This report tracks a search among 11 crystals that contain sulfur for a volume per atom of 17.45 Å³ within 0.50 Å³, using PBE in VASP 6.6.1, one candidate per run. Known mean atomic masses of the candidates:

```
candidate,structure,mean atomic mass (u)
AsS5,P6/mmm,39.20
CdS2O2,I4/mmm,41.71
Mg2ZnS3,Pmm2,35.03
SbTeS,P4/mmm,93.81
Mg5NiS6,P1,31.05
InRuS3,R3m,62.41
Cd3SeS2,P6_3mc,80.05
Nb2Sn2S,I4/mmm,91.06
GaS5,P4/mmm,38.34
PbS,P3_212,119.63
LiHgS,P4/mmm,79.86
```

Earlier results for crystals that contain sulfur show that those with a higher mean atomic mass mostly have a larger volume per atom. This guides the choice.

1. Starting with GaS5, we obtain a volume per atom of 28.87 Å³.
2. This is too high, so next is a crystal with a lower mean atomic mass: Mg5NiS6, with 31.05 u. It gives 17.19 Å³.

That matches the target of 17.45 Å³, so this crystal is the one sought. The search ends after two runs.